A target elastic constant C11 among crystals of three elements

Which of these 11 crystals of three elements has an elastic constant C11 of 45.30 GPa, within 9.00 GPa? We find out by calculating one candidate after another with PBE in SIESTA. From earlier calculations, the volume per atom of each candidate is already known:

| candidate | structure | volume per atom (Å³) |
|---|---|---|
| ZrPdSn | half-Heusler | 21.87 |
| Mg2SnO4 | spinel | 11.90 |
| Y2MgTe4 | P-6m2 | 40.49 |
| ScInO3 | R3c | 12.72 |
| K3AuO | Pm-3m | 29.70 |
| SrZrO3 | cubic perovskite | 14.56 |
| LiAgSe | half-Heusler | 21.14 |
| CuPbO2 | P4/mmm | 14.18 |
| MgZnO2 | P-6m2 | 11.69 |
| Zn3Te2Se | P6_3mc | 27.39 |
| BaHgO2 | R-3m | 24.30 |

Earlier results on crystals of three elements link the two properties. Where the volume per atom is larger, the elastic constant C11 is mostly lower, and this guides which candidate to try.

Mg2SnO4 first. Its elastic constant C11 is 184.42 GPa. The result is above the target, so we move to a larger volume per atom. BaHgO2 has 24.30 Å³ and gives 61.89 GPa. The last two results, on a straight line, point to a volume per atom of about 25.98 Å³. Zn3Te2Se is closest with 27.39 Å³ and gives 86.80 GPa. Zn3Te2Se went the wrong way, against the rule of thumb. The volume per atom does not decide everything. We continue. Since that is too high, we pick a crystal with a larger volume per atom, namely K3AuO at 29.70 Å³. It gives 46.40 GPa. This crystal meets the condition, and the search ends here.